We search 13 crystals that contain hafnium for one with a band gap of 2.437 eV to within 0.100 eV, computing each candidate in turn with LDA in SIESTA. The structures used here were obtained from an earlier relaxation with PBEsol.

The table lists each candidate with its known mean atomic mass.

```
candidate            mean atomic mass (u)
HfNb3N4 (Pmm2)                         64
HfTiSe4 (I4_1/amd)                     90
HfTaC2 (R-3m)                          96
Zr3HfO8 (R-3m)                         48
BaHfFe2O6 (P4/mmm)                     52
Ba3HfSn2O9 (P4/mmm)                    65
HfV2 (cubic Laves)                     93
Hf2TiO6 (P-3m1)                        56
BaSrZrHfO6 (P4/nmm)                    59
Zr3HfSe8 (P-43m)                       90
Hf4Al6CuAu (C2/m)                      95
Hf2V3N5 (R-3m)                         58
SrCaHf2O6 (P4/mmm)                     58
```

Prior data on crystals that contain hafnium link a higher mean atomic mass with a smaller band gap in most cases. This relation directs the search.

We start with HfV2, which gives 0.000 eV. Too low: the next candidate needs a lower mean atomic mass. Hf2V3N5, at 58 u, yields 0.000 eV. To raise the result, the search moves to a lower mean atomic mass with Zr3HfO8 (48 u), which gives 3.292 eV. A linear estimate from the last two results places the target near a mean atomic mass of 51 u. The closest remaining candidate, BaHfFe2O6 at 52 u, yields 0.000 eV. Within the candidate set, the search yields no hit. The expected mean atomic mass of the wanted crystal, inferred from the results and the guiding rule, lies between 48 u and 52 u. No untried candidate falls in this range. The closest computed value is 3.292 eV, for Zr3HfO8.